## Finding the biaxial strain in the (0001) plane at which ZrHfTiN3 (P3m1) reaches a given mean nearest-neighbour distance

The task is to determine the biaxial strain in the (0001) plane that brings the mean nearest-neighbour distance of ZrHfTiN3 (P3m1) to 2.2113 Å, allowing a deviation of 0.0010 Å. Each run is a PBEsol calculation in VASP. Consider only 0, +0.75, +1.5 and +2.25 %, since runs at any other setting are not possible here.

A first calculation at +0.75 % gives 2.1974 Å. The value so far is too low. Since stretching a crystal usually moves its atoms apart, the next setting is +2.25 %. It gives 2.2119 Å. The result is within the tolerance of the target value, so no further run is needed. The search took two runs. The exact value 2.2113 Å corresponds, by interpolation between runs, to about +2.188 %.